# A crystal with the wanted shear modulus among crystals that contain boron

Which of 10 crystals that contain boron has a shear modulus of 137.68 GPa, to within 3.00 GPa? I answer it with r2SCAN in VASP, one candidate after another.

We already have the formation energy for every candidate from earlier calculations. They are:

<table>
<tr><th>candidate</th><th>structure</th><th>formation energy (eV/atom)</th></tr>
<tr><td>TiB2</td><td>P6/mmm</td><td>-1.1048</td></tr>
<tr><td>HfTaB2</td><td>P4/mmm</td><td>-0.6128</td></tr>
<tr><td>BSb</td><td>zinc blende</td><td>0.3182</td></tr>
<tr><td>B2AsP</td><td>P-4m2</td><td>-0.2849</td></tr>
<tr><td>InBPN</td><td>P3m1</td><td>-0.2565</td></tr>
<tr><td>LuYB4C4</td><td>P4/m</td><td>-0.5566</td></tr>
<tr><td>Ga3BN4</td><td>P-43m</td><td>-0.6394</td></tr>
<tr><td>In2BAsP2</td><td>P3m1</td><td>0.0391</td></tr>
<tr><td>CaB6</td><td>Pm-3m</td><td>-0.4762</td></tr>
<tr><td>AlB2</td><td>P6/mmm</td><td>-0.0497</td></tr>
</table>

The choice follows a trend from earlier results for crystals that contain boron: a higher formation energy mostly comes with a lower shear modulus.

BSb goes first, at 90.95 GPa. Too low, so I move to a lower formation energy. In2BAsP2 has 0.0391 eV/atom and comes out at 20.15 GPa. Against the rule of thumb, In2BAsP2 takes me further from the target. Clearly more than the formation energy matters. Since the result lies below the target, I pick Ga3BN4, whose formation energy is lower at -0.6394 eV/atom. It gives 146.80 GPa. A linear estimate places the target at a formation energy near -0.5905 eV/atom. Among the remaining crystals, HfTaB2 with -0.6128 eV/atom is closest. It gives 136.62 GPa. It falls within the tolerance, so this crystal is the one, found after four runs.